Looking for the biaxial strain in the (111) plane that gives RbF (rock salt) a band gap of 5.546 eV (within 0.004 eV). Using PBEsol in Quantum ESPRESSO. We can compute at 0, +0.8, +1.6 and +2.4 % and at no other settings.

First run at +1.6 %: 5.573 eV. Too high. One run does not show which way to go. Second run at +2.4 %: 5.547 eV. That is within the tolerance. We stop here.